## Finding the biaxial strain in the (0001) plane that gives MgPb2SeS2 (P-3m1) a chosen mean nearest-neighbour distance

Using PBEsol in GPAW, we will search for the biaxial strain in the (0001) plane at which the mean nearest-neighbour distance of MgPb2SeS2 (P-3m1) comes to 2.8514 Å, allowing a deviation of 0.0020 Å. For this question, the allowed settings are 0, +1, +2 and +3 %. A run at any other setting is not possible.

To begin, a run at 0 % yields 2.8295 Å. So far the value is too low. Since stretching a crystal usually moves its atoms apart, the next setting should lie on the side this points to, so we try +1 %. It gives 2.8400 Å. Next, we draw a straight line through the last two points. It meets the target near +2.1 %, so we run at +2 %, the closest setting, and get 2.8507 Å. Here the result matches the target of 2.8514 Å within the tolerance, and the search ends.